Calculations with LAK in VASP are made for one candidate at a time, to find which of 11 crystals that contain potassium has a density of states near the Fermi level of 0.63 states/eV per atom within 0.04 states/eV per atom.

For every candidate, the mean atomic mass is already available, as listed below.

| candidate | structure | mean atomic mass (u) |
|---|---|---|
| KScNb2O6 | I-42m | 36.6 |
| KC2 | I4/mmm | 21.0 |
| KTaS3 | cubic perovskite | 63.2 |
| KYNb2O6 | I-42m | 41.0 |
| KCuCl3 | cubic perovskite | 41.8 |
| CsK | CsCl type | 86.0 |
| KNb2BiO6 | I-42m | 53.0 |
| KN2 | I4/mmm | 22.4 |
| KO2 | I4/mmm | 23.7 |
| KLaNb2O6 | I-42m | 46.0 |
| KBiO3 | cubic perovskite | 59.2 |

Among crystals that contain potassium, a lower density of states near the Fermi level is mostly seen where the mean atomic mass is higher, according to earlier results. This guides the selection.

A density of states near the Fermi level of 1.30 states/eV per atom is obtained for the first candidate, KC2.

The value lies above the target. The next candidate, KNb2BiO6, has a higher mean atomic mass (53.0 u) and yields 0.37 states/eV per atom.

The last two results, joined by a straight line, suggest a mean atomic mass of about 44.1 u. Among those left, KLaNb2O6 (46.0 u) is closest, and it gives 0.30 states/eV per atom.

Contrary to the rule of thumb, KLaNb2O6 gives a value further from the target, which shows that the mean atomic mass is not the only factor. The search goes on. As the value is too low, KScNb2O6 is calculated next, its mean atomic mass being lower at 36.6 u. The result is 0.61 states/eV per atom.

The target is met by this crystal, so no further candidates are examined.